**Mg3Sb2 (P-3m1): the share of Sb replaced by As needed for a wanted maximum zone-centre vibration frequency**

I search for the share of Sb replaced by As that brings the maximum zone-centre vibration frequency of Mg3Sb2 (P-3m1) to 325.6 cm⁻¹ ± 3.0 cm⁻¹, calculating with PBE in VASP. Runs are available at 0, 25, 50, 75 and 100 % and at no other settings.

At 50 %, the result is 305.5 cm⁻¹. The value falls short of the target. With only one run I cannot tell which way to go, so I try 25 %, which gives 295.1 cm⁻¹.

Fitting a straight line to the last two runs, I expect the target near 98 %. The run at 100 %, the nearest option, gives 337.0 cm⁻¹. A straight line through the last two runs reaches the target at about 80 %. The nearest available setting is 75 %, which gives 326.2 cm⁻¹. This run, at 75 % with 326.2 cm⁻¹, meets the target. I stop here after four runs.